To find where the lattice parameter c of In2SeS (P6_3mc) comes to 16.140 Å, within 0.030 Å, we vary the pressure and calculate each setting with PET-OMat-S+D3(BJ) in UPET 0.3.1. Each candidate setting must come from this list: 0, 1, 2 and 4 GPa.

We start at 0 GPa and obtain 16.388 Å. So far the result is too high, and physics points the way: pressure usually shortens the lattice parameters. The search therefore tries 1 GPa and obtains 16.131 Å. This result lies close enough to the target of 16.140 Å, and the search ends after two runs. To reach precisely 16.140 Å, interpolation between the runs suggests a setting of about 0.96 GPa.